In this section I look among 12 films that contain tellurium for one whose electron affinity is 3.955 eV, to within 0.030 eV. Each candidate was calculated in turn with PBEsol, using the unnamed code.

The table below gives the band gap for each candidate, as obtained in earlier calculations.

| candidate | crystal structure | film | band gap (eV) |
|---|---|---|---|
| ScZn2Te3H(11-20) | P-6m2 | 7.8 Å | 0.689 |
| ThBaTe4(110) | C2/m | 11.4 Å | 1.162 |
| Pb4TeSe2S(110) | P4mm | 9.2 Å | 0.471 |
| Sn3Te2Se(10-10) | P-3m1 | 7.6 Å | 0.414 |
| Sb4Te3Se3(010) | C2/m | 4.2 Å | 1.345 |
| Mg4TeSe3(11-20) | R3m | 10.8 Å | 2.165 |
| Pb3Te2S(100) | I4/mmm | 8.9 Å | 0.688 |
| Mg2Zn4Te3S3(010) | Cm | 12.4 Å | 1.767 |
| GeSn4Te2S3(010) | R3m | 8.3 Å | 0.792 |
| Sc2TeS2(010) | Immm | 5.1 Å | 1.609 |
| MgZnHgTe3(100) | Imm2 | 6.7 Å | 1.284 |
| BaMo3Te3(0001) | P6_3/m | 4.6 Å | 0.768 |

Earlier results for films that contain tellurium show that those with a larger band gap mostly have a smaller electron affinity. I use this to guide the choice of the next candidate.

A first calculation, for ScZn2Te3H(11-20), gives 4.554 eV. This is too high, so I turned to a crystal with a larger band gap: Sc2TeS2(010), whose band gap is 1.609 eV. It gives 3.971 eV. With this, I have found the crystal sought. The search took two runs.